The question is which of 8 crystals of space group Fd-3m that contain sulfur has a lattice parameter a equal to 12.0468 Å to within 0.0900 Å. Candidates are calculated one after another with PBEsol, using VASP.

For guidance, the previously known mean atomic mass of each candidate is listed.

| candidate | mean atomic mass (u) |
|---|---|
| Cu3S4 | 45.55 |
| HfS2 | 80.87 |
| Pb2SeS | 131.36 |
| ZrS2 | 51.78 |
| RbOs2S6 | 73.14 |
| TiS2 | 37.33 |
| Fe3S4 | 42.25 |
| Y2Mn2S7 | 46.56 |

In earlier results for crystals of space group Fd-3m that contain sulfur, crystals with a higher mean atomic mass mostly also had a larger lattice parameter a, and this is used to direct the search. Starting with RbOs2S6, the calculation yields a lattice parameter a of 11.9138 Å. To raise the result, HfS2 is chosen, whose mean atomic mass is higher (80.87 u). Its value is 10.1903 Å. The outcome for HfS2 does not follow the rule of thumb, so mean atomic mass cannot be the only relevant quantity. The search continues with the remaining candidates. Since the value falls short of the target, the search moves to a higher mean atomic mass. Pb2SeS, at 131.36 u, gives 12.0057 Å. This crystal is the one sought, and the search ends.